Target: a volume per atom of 22.8 Å³, within 0.5 Å³. Candidates: 13 crystals of space group Fd-3m. Each is calculated in turn with r2SCAN in VASP.

The mean atomic mass is known for all candidates and is given here.

```
candidate	mean atomic mass (u)
MgAl	26
LiTaO3	47
Si3As4	55
Si3Sb4	82
ZnCu	64
KTaO3	54
HfS2	81
Co3S4	44
CdAg	110
MgZnO2	30
Si2Sb2O7	37
Y2Pb2O7	64
VAgO3	41
```

For crystals of space group Fd-3m, mean atomic mass and volume per atom mostly rise together: a higher mean atomic mass, a larger volume per atom. This guides which candidate comes next.

The first candidate is Si3Sb4. Its volume per atom is 26.3 Å³. That is too high. So the next candidate has a lower mean atomic mass: ZnCu, with 64 u. It gives 12.5 Å³. A linear estimate from the last two results gives a mean atomic mass of about 77 u. The nearest candidate left is HfS2 (81 u). Result: 23.0 Å³. This is the one that was looked for, with the target of 22.8 Å³ met.